The target is a Young's modulus of 68 GPa, within 10 GPa, among 11 crystals of space group Pmm2. The Young's modulus is obtained for one candidate at a time from MACE-MPA-0 calculations in MACE.

The volume per atom of each candidate is known from earlier calculations and is listed below.

```
candidate	volume per atom (Å³)
FeCo2Ni4Au	12.0
CoAgAu2	16.5
RbYTeO	34.2
FeNiCuPd	12.8
MnCoNi5Pd	11.8
TaVN2	9.9
AlGe2Sn	21.3
Ca2TiSnO6	13.1
PdPtS2	19.2
Ta2WMoN4	10.4
Al3BSb2As2	23.7
```

In earlier results for crystals of space group Pmm2, the volume per atom and the Young's modulus mostly move in opposite directions: a larger volume per atom goes with a lower Young's modulus. This is used to select candidates.

For FeCo2Ni4Au, the first candidate, the calculated Young's modulus is 223 GPa.

With the value too high, AlGe2Sn is chosen next for its larger volume per atom of 21.3 Å³. Its result is 55 GPa.

A straight line through the last two results puts the target at a volume per atom of about 20.6 Å³. PdPtS2 comes nearest among those left, at 19.2 Å³. It gives 71 GPa.

Having reached the target after three runs, the search ends with this crystal.